Which of 16 films that contain indium has a surface energy of 1.699 J/m², within 0.060 J/m²? The surface energy is calculated for one candidate at a time, with PET-OMAD-S in UPET 0.3.1. The mean nearest-neighbour distance of each candidate is known from earlier calculations and is listed in the following table.

```
candidate          crystal structure    film  mean nearest-neighbour distance (Å)
Al2GaIn2P5(010)                   Cm   6.0 Å                               2.3765
AlInSbP(11-20)                  P3m1   6.5 Å                               2.4602
Al3InP4(11-20)                  P3m1   5.9 Å                               2.3578
Ti2InNi2(100)               P4_2/mnm   6.8 Å                               2.4578
AlGaIn2N4(010)                    Cm   5.0 Å                               1.9255
In3Ru(001)                  P4_2/mnm  11.1 Å                               2.6491
Al3In(0001)                 P6_3/mmc   7.7 Å                               2.9130
In5As3N2(11-20)                  R3m   7.9 Å                               2.3220
InCd(110)                     P4/nmm   6.7 Å                               3.1210
In2CN(11-20)                    R-3m   6.7 Å                               2.2631
LiInTe2(110)                   I-42d   9.2 Å                               2.7162
AlIn2SbAs2(11-20)               P3m1   6.5 Å                               2.5849
GaIn3N4(11-20)                   R3m   3.4 Å                               1.9677
AlIn4AsP4(11-20)                 R3m   8.3 Å                               2.4803
GaIn2AsP2(010)                  Imm2  12.3 Å                               2.4402
ScInN2(10-10)                   R-3m   3.8 Å                               2.1281
```

The choice is guided by earlier results for films that contain indium, which show that those with a larger mean nearest-neighbour distance mostly have a lower surface energy.

For In5As3N2(11-20), taken first, the result is 0.339 J/m². The value is below the target, which points to a smaller mean nearest-neighbour distance. Accordingly, AlGaIn2N4(010) (mean nearest-neighbour distance 1.9255 Å) is calculated and gives 1.669 J/m². The result falls within the tolerance, and the search among the crystals stops here after two runs.